The question is at which strain along [110] under uniaxial stress the electron mean free path at 300 K of AlCo (CsCl type) reaches 61.64 nm, within 0.20 nm. I answer it with PBEsol calculations in the unnamed plane-wave code. Only the following settings can be run: 0, +0.75, +1.5 and +2.25 %.

My first setting was 0 %, which gives 63.96 nm. The first run was at the end of the setting range, and its value was too high. With only one direction left, I moved to +0.75 %, which gave 62.97 nm. A straight line through the last two runs reaches the target at about +1.76 %. The nearest available setting is +1.5 %, which gives 61.53 nm. This is close enough to the target of 61.64 nm, and the search ends after three runs.